The question is which of 10 films with (100) faces has a band gap of 1.1 eV, within 0.1 eV. The band gap is calculated with PBEsol in SIESTA, one candidate at a time. Input data: the mean nearest-neighbour distance of each candidate, from earlier calculations.

| candidate | crystal structure | film | mean nearest-neighbour distance (Å) |
|---|---|---|---|
| Mg5Te2S3(100) | I-4m2 | 8.6 Å | 2.5289 |
| YAgSb2(100) | P4/nmm | 4.3 Å | 2.9279 |
| NiCu2(100) | Immm | 6.2 Å | 2.4210 |
| YClO(100) | P4/nmm | 7.8 Å | 2.3845 |
| CuAuSn(100) | I4/mmm | 8.1 Å | 2.6398 |
| Ba2ZrS4(100) | I4/mmm | 7.4 Å | 2.6577 |
| CsCuO(100) | Cmcm | 5.9 Å | 2.1464 |
| Cu3Sn(100) | Pmmn | 4.3 Å | 2.5681 |
| ZnCu2(100) | I4/mmm | 5.3 Å | 2.4493 |
| TiO2(100) | P4_2/mnm | 4.6 Å | 1.8183 |

Guide for the search: earlier results for films with (100) faces. In these, the band gap is mostly smaller where the mean nearest-neighbour distance is larger.

NiCu2(100) is calculated first. It gives 0.0 eV. Since the value is too low, CsCuO(100) follows. Its mean nearest-neighbour distance of 2.1464 Å is smaller. The calculation gives 1.2 eV. Its value meets the target of 1.1 eV within the tolerance. The search stops with this crystal.